# Selecting from crystals that contain indium by band gap

Our target is a band gap of 1.06 eV, with a tolerance of 0.07 eV, somewhere among 14 crystals that contain indium. We calculate the candidates one by one with WC in Quantum ESPRESSO 7.5. Before these calculations, the structures had been relaxed with PBEsol.

Each candidate's mean atomic mass is known in advance. The values are:

| candidate | structure | mean atomic mass (u) |
|---|---|---|
| Al3Ga2InP6 | Cm | 43.42 |
| Al2InN3 | I-4m2 | 35.13 |
| GaInBiP | Cm | 106.12 |
| GaIn2As2P | P3m1 | 80.03 |
| LiInSe | P4/mmm | 66.91 |
| InAlSb2 | R3m | 96.33 |
| MgZnIn4O8 | F-43m | 48.35 |
| In2O3 | R-3c | 55.53 |
| GaIn3P4 | Amm2 | 67.26 |
| LuGa2InO6 | R3 | 52.52 |
| Ga2InN3 | I-4m2 | 49.38 |
| BaInAs | I4_1md | 109.02 |
| Sc3In2N5 | R-3m | 43.45 |
| InBSb2 | P3m1 | 92.29 |

In earlier results for crystals that contain indium, the band gap has mostly been smaller where the mean atomic mass is higher, so the mean atomic mass serves as a guide for picking candidates.

1. First up is InBSb2, with a result of 0.00 eV.
2. Since the value is too low, we pick In2O3, whose mean atomic mass is lower at 55.53 u. The calculation gives 1.09 eV.

Since this matches 1.06 eV within the tolerance, the search ends with this crystal.